Calculations with PBEsol in VASP 6.6.1 locate the biaxial strain in the (110) plane that brings the volume per atom of YO (zinc blende) to 18.222 Å³, within 0.040 Å³. Results are available solely for -2, -1, 0, +1 and +2 %.

At 0 % the result is 17.785 Å³.

The result is too low, and because stretching a crystal usually gives it more volume, the correction points toward +2 %. The run there gives 18.211 Å³.

As this lies within the tolerance, no further runs are needed. The search took two runs.